This section locates the biaxial strain in the (0001) plane at which the calculated minimum direct gap of Mg3ZnO4 (R3m) equals 2.22 eV, within 0.01 eV. All runs use PBE in VASP. No setting other than -1, 0, +1 and +2 % can be sampled.

The first run, at 0 %, gives 2.32 eV.

The value is too high. To learn which way to move, a second run at +2 % is made, giving 2.23 eV.

No further adjustment is required, as this result meets the tolerance.